Calculations with LAK in VASP determine at which biaxial strain in the (001) plane the band gap of GaAs (zinc blende) comes to 0.30 eV within 0.04 eV. The available settings are limited to 0, +1.5, +3 and +4.5 %.

We start at 0 % and obtain 1.02 eV.

Since the first run starts from the edge of the range and gives too high a value, the search can only move one way. The run with +1.5 % follows and gives 0.76 eV.

From a straight line through the two most recent runs, the target lies at roughly +4.2 %. At +4.5 %, the closest available setting, we find 0.28 eV.

This satisfies the tolerance, and the search concludes.